Search over biaxial strain in the (001) plane for a prescribed volume per atom of MnCdTe2 (Cm)

This section describes a search for the biaxial strain in the (001) plane at which the calculated volume per atom of MnCdTe2 (Cm) equals 33.5 Å³ within 0.1 Å³. All runs used SevenNet-0 as implemented in SevenNet. Runs are available at -2, -1, 0, +1 and +2 % and at no other settings.

At 0 %, the calculated value is 34.1 Å³. Given that stretching a crystal usually gives it more volume, and that the value found so far is too high, the search continues at -1 %. The result there is 33.8 Å³. From the last two runs, a linear estimate puts the target at approximately -2.0 %. At -2 %, the closest available setting, the value is 33.5 Å³. This lies within the tolerance, and the search ends here.

The following table gives every run mentioned above, in the sequence in which the runs were carried out.

```
strain (%),volume per atom (Å³)
0,34.1
-1,33.8
-2,33.5
```